## Selecting from crystals of space group Pmmm on the basis of formation energy

To find which of 8 crystals of space group Pmmm reaches a formation energy of −3.012 eV/atom within 0.060 eV/atom, calculations with r2SCAN in VASP 6.6.1 are made candidate by candidate. The table below summarises the mean nearest-neighbour distance of the candidates, known from earlier calculations.

```
candidate,mean nearest-neighbour distance (Å)
HfTi5Si6,2.635
Ti2NbVSi4,2.546
Co2NiRuSi8,2.315
TaVW2,2.733
Ta3W5,2.767
HfTa2NbO8,2.032
Ti2V2PdSi3,2.555
ZrHf3S8,2.654
```

Earlier results for crystals of space group Pmmm show that those with a larger mean nearest-neighbour distance mostly have a higher formation energy, which guides the choice among these candidates.

The search starts with Ti2NbVSi4, which gives −0.419 eV/atom.

Next, because the value is too high, comes HfTa2NbO8, whose mean nearest-neighbour distance of 2.032 Å is smaller. Its result is −3.054 eV/atom.

The crystal thus meets the target within the tolerance, and the search ended.